**Adjustment of the lattice parameter c of NiAsP (Pca2_1) by share of As replaced by Bi**

At which share of As replaced by Bi does the lattice parameter c of NiAsP (Pca2_1) come to 6.06 Å, to within 0.03 Å? Calculations with PBEsol in the unnamed plane-wave code are used to answer this. Calculations are available only at the following settings: 0, 25, 50, 75 and 100 %.

The initial setting is 0 %, and the corresponding result is 5.55 Å. At the extreme setting used first, the value was too low. This leaves only the settings on one side to be tried. The run at 50 % gives 5.80 Å. The change went the right way but fell short of the target. The setting is therefore moved further, to 75 %, where the result is 5.93 Å. From the last two runs, a linear estimate puts the target at about 100 %. Of the settings available, 100 % lies closest, and there the result is 6.08 Å. This value meets the target of 6.06 Å within the tolerance, which concludes the search.